This entry searches for the pressure at which Li2TaNbO6 (R3) has a volume per atom of 9.89 Å³, within 0.02 Å³. All runs use LDA in SIESTA 5.4.2. Runs are available only at 0, 1.5, 3, 4.5 and 6 GPa.

First run: 0 GPa, giving 10.21 Å³. So far the value is too high. The search moves to 3 GPa because pressure lowers the volume per atom. Result: 9.99 Å³.

A linear estimate from the last two runs puts the target at about 4.4 GPa. The next run is at 4.5 GPa, the nearest setting. Result: 9.89 Å³. That is close enough to 9.89 Å³. Search done after three runs.